The aim is to identify, among 13 crystals that contain silicon, a crystal whose band gap is 2.9 eV within 0.2 eV. Candidates are calculated sequentially with PBE, using GPAW 26.7.0. Before these calculations, all structures were relaxed with PBEsol.

The following table lists the mean atomic mass, already known, for each candidate.

| candidate | mean atomic mass (u) |
|---|---|
| NiIr2Mo2Si4 (P3m1) | 83.04 |
| Si3Ge5Sn2 (C2) | 68.48 |
| Hf2Si3Ge (C2) | 85.64 |
| SiO2 (I-42d) | 20.03 |
| SiGeO4 (I4_1md) | 27.45 |
| Si2GeO6 (C2) | 24.98 |
| Si3Ge2PbC2 (Pmm2) | 57.59 |
| ZrHfSi2 (Pmc2_1) | 81.47 |
| SiAs2O7 (P2_1/c) | 28.99 |
| PdPt2RuSi2Ge2 (Pm) | 99.89 |
| SiGeSn2N4 (Pmc2_1) | 49.27 |
| HfTiSiGe (Pm) | 81.77 |
| Mg2SiGeN4 (P2_1) | 25.67 |

The selection relies on a trend seen in earlier results for crystals that contain silicon: a higher mean atomic mass mostly accompanies a smaller band gap. SiGeSn2N4 is calculated first. Its band gap is 0.6 eV. This is below the target, so a crystal with a lower mean atomic mass is taken next: Si2GeO6, with a mean atomic mass of 24.98 u. It gives 4.8 eV. A straight line through the last two results places the target at a mean atomic mass of about 35.97 u. Of the remaining candidates, SiAs2O7 comes closest, at 28.99 u, and gives 2.5 eV. As the result lies below the target, Mg2SiGeN4 is chosen next for its lower mean atomic mass of 25.67 u. It yields 3.5 eV. With the value too high, the next choice is SiGeO4, whose mean atomic mass of 27.45 u is higher. The calculation gives 3.0 eV. The value is within the tolerance of the target, so this is the crystal that was looked for, and five runs were needed.